Looking among crystals that contain phosphorus for one with a given maximum zone-centre phonon frequency without LO shift

Which of these 11 crystals that contain phosphorus has a maximum zone-centre phonon frequency without LO shift of 420.2 cm⁻¹, give or take 20.0 cm⁻¹? One candidate at a time, PET-OMAD-S calculations in UPET answer that. Below is the mean atomic mass of each candidate, which is known in advance.

\begin{tabular}{lr}
\hline
candidate & mean atomic mass (u) \\
\hline
Ca2LaPC (P4mm) & 52.4 \\
Al4SbAsP2 (I-42m) & 45.8 \\
Ga3AsPN (Imm2) & 54.8 \\
LiPN2 (I-42d) & 16.5 \\
Zn3InAs2P (P-6m2) & 70.3 \\
ScGa2B3P6 (P3m1) & 33.6 \\
Ag6AsPS8 (Pm) & 63.1 \\
SrLiP (P6\_3/mmc) & 41.8 \\
Mg3SbP (Pmm2) & 45.1 \\
Nb2BiPS4 (P-3m1) & 69.3 \\
AlIn3Sb3P (P3m1) & 96.0 \\
\hline
\end{tabular}

Going by earlier results for crystals that contain phosphorus, those with a higher mean atomic mass mostly have a lower maximum zone-centre phonon frequency without LO shift. This guides which one to try. Starting with Ga3AsPN, the result is 453.1 cm⁻¹. To bring the value down, Ag6AsPS8 is next, as its mean atomic mass is higher (63.1 u). The result is 497.5 cm⁻¹. Against expectation, Ag6AsPS8 lands further from the target, which shows that mean atomic mass isn't the only factor. Since the result is above the target, I picked Zn3InAs2P, with a higher mean atomic mass of 70.3 u, and got 359.7 cm⁻¹. From a linear estimate, the target should be near a mean atomic mass of 67.1 u. Among the remaining crystals, Nb2BiPS4 (69.3 u) is closest and gives 413.7 cm⁻¹. Close enough: this is the crystal that was wanted.